Which of 17 crystals of space group Cmmm has a formation energy of -1.91 eV/atom, within 0.10 eV/atom? I calculate the formation energy with PBE in CP2K 2026.2, one candidate at a time. I list below the known mean nearest-neighbour distance of the candidates, as obtained in earlier calculations.

| candidate | mean nearest-neighbour distance (Å) |
|---|---|
| BaCaZr2O6 | 2.2289 |
| Ge4SeS3 | 2.7345 |
| TaRe | 2.7386 |
| MoSiO4 | 1.8268 |
| SiGeSn2O8 | 1.8873 |
| ZrGeO4 | 1.9764 |
| Si3SnO8 | 1.8231 |
| Ta3NbC4 | 2.2218 |
| La2ScAl3O9 | 2.0167 |
| YNiRh4 | 2.6145 |
| WMo3 | 2.7377 |
| CuBiCl4 | 2.6272 |
| ZrTiO4 | 2.0058 |
| TaV | 2.7068 |
| CrW2O9 | 1.8623 |
| Sc4AlInN6 | 2.1778 |
| Hf2AlGa | 2.9644 |

In earlier results for crystals of space group Cmmm, the formation energy was mostly higher when the mean nearest-neighbour distance was larger. This guides the search.

The first candidate is SiGeSn2O8, with a formation energy of -1.62 eV/atom.

Too high, so I move to a smaller mean nearest-neighbour distance and pick MoSiO4 (1.8268 Å). The result is -2.11 eV/atom.

The result is below the target. Next is CrW2O9, with a larger mean nearest-neighbour distance of 1.8623 Å, which gives -1.85 eV/atom.

This crystal meets the target, and I end the search.